To find the pressure at which KLaS2 (R-3m) attains a lattice parameter c of 20.9304 Å, within 0.0600 Å, we performed a series of PBEsol calculations with SIESTA. Since runs are possible only at 0, 1.5, 3 and 4.5 GPa, the answer is restricted to these values.

The first calculation, at 0 GPa, gives 21.7693 Å.

It is known that pressure usually shortens the lattice parameters. As the current result was too high, this pointed to 3 GPa as the next setting, and the run there gave 21.0749 Å.

The direction of the last step was correct, but its size was insufficient. A run further along, at 4.5 GPa, gives 20.7935 Å.

The target of 20.9304 Å falls between the results obtained at 3 GPa and 4.5 GPa, which are neighbours among the available settings. Neither result is within the tolerance, however, and the search therefore found no setting. The closest is 4.5 GPa, which gave 20.7935 Å, while linear interpolation puts the crossing at about 3.8 GPa.

The runs described above are summarized in the following table in the sequence in which they were made.

| pressure (GPa) | c (Å) |
|---|---|
| 0 | 21.7693 |
| 3 | 21.0749 |
| 4.5 | 20.7935 |